Selecting films that contain magnesium by their ionisation energy

Calculations with HSE06 in VASP were used to find which of 12 films that contain magnesium has an ionisation energy of 5.1 eV, within 0.1 eV. We calculated one candidate at a time. Earlier calculations provide the band gap for every candidate. These values are given in the following table.

| candidate | crystal structure | film | band gap (eV) |
|---|---|---|---|
| Mg6Se5S(010) | C2/m | 5.7 Å | 1.0 |
| Mg2ZnCdO4(11-20) | P3m1 | 8.3 Å | 2.9 |
| Mg2CdSeS2(100) | Cmc2_1 | 6.2 Å | 3.7 |
| MgSnPbSe3(11-20) | P3m1 | 6.2 Å | 0.9 |
| MgNiO3(0001) | R-3 | 9.0 Å | 3.2 |
| Mg2CdHgTe4(11-20) | P3m1 | 11.4 Å | 2.1 |
| Mg2SbN3(100) | Cmc2_1 | 15.4 Å | 2.8 |
| MgSn2Pb2Se5(100) | Imm2 | 8.3 Å | 1.5 |
| MgTe(11-20) | NiAs type | 10.5 Å | 1.8 |
| La2MgHfO6(11-20) | R-3 | 11.4 Å | 5.2 |
| Mg4VO5(001) | I4/m | 8.5 Å | 1.6 |
| Mg3BN3(110) | P4/mmm | 4.4 Å | 2.0 |

For films that contain magnesium, earlier results indicate that the ionisation energy is mostly higher where the band gap is larger. The choice of candidates follows this trend.

For the first candidate, La2MgHfO6(11-20), the ionisation energy came out as 6.7 eV. The last result exceeded the target. We therefore moved to a smaller band gap and calculated Mg2CdSeS2(100) (3.7 eV), obtaining 6.7 eV. Since the value was above the target, we chose a crystal with a smaller band gap. The choice was Mg2CdHgTe4(11-20), at 2.1 eV, which gave 5.8 eV. From the last two results, a linear estimate puts the target at a band gap of roughly 0.9 eV. Among those left, MgSnPbSe3(11-20) is nearest with 0.9 eV. It yielded 4.9 eV. The last two results define a straight line that reaches the target at a band gap of about 1.2 eV. The nearest remaining candidate, Mg6Se5S(010) with 1.0 eV, gave 5.1 eV. It is therefore the crystal that was looked for. The search required five runs.